# Biaxial strain in the (001) plane required for a chosen volume per atom in HfTi2CrN4 (Pmmm)

The aim is to find the biaxial strain in the (001) plane at which HfTi2CrN4 (Pmmm) has a volume per atom of 9.59 Å³ to within 0.03 Å³, using MACE-MPA-0 in MACE. Only -2, -1, 0, +1 and +2 % can be used as settings for the runs.

A first calculation at -1 % yields 9.72 Å³. The current value is too high. As stretching a crystal usually gives it more volume, -2 % is the sensible next step, and it gives 9.60 Å³. Close enough to 9.59 Å³, so the search is complete.